The task is to find an electron affinity of 3.59 eV, within 0.08 eV, among 10 films with (11-20) faces. Candidates are calculated one at a time using r2SCAN in the unnamed plane-wave code. Earlier calculations give the band gap of each candidate:

```
candidate,crystal structure,film,band gap (eV)
Zn5Te4Se(11-20),R3m,4.2 Å,2.9
PbTe(11-20),NiAs type,9.0 Å,0.9
AlGaBAs3(11-20),P3m1,9.6 Å,0.9
Sc6TeO12(11-20),R-3,9.2 Å,3.8
MgCd2O3(11-20),P3m1,5.2 Å,1.6
ZnInAsSe(11-20),R3m,12.5 Å,1.4
Al3As2P(11-20),P3m1,7.9 Å,1.6
LaAlO3(11-20),R-3c,10.7 Å,4.3
Mg2Zn2SeS3(11-20),P3m1,3.9 Å,3.6
ScInCdO4(11-20),R3m,8.7 Å,2.0
```

Candidates are chosen using a trend seen in earlier results for films with (11-20) faces. Those with a larger band gap mostly show a smaller electron affinity.

Starting with Sc6TeO12(11-20), we obtain 1.67 eV. Too low. The next choice is ZnInAsSe(11-20), whose band gap of 1.4 eV is smaller, and its result is 4.05 eV. A straight line through the last two results puts the target at a band gap of about 1.9 eV. Of the remaining candidates, ScInCdO4(11-20) comes nearest (2.0 eV), and it gives 3.64 eV. The result for ScInCdO4(11-20), 3.64 eV, is close enough to 3.59 eV. That ends the search after three runs.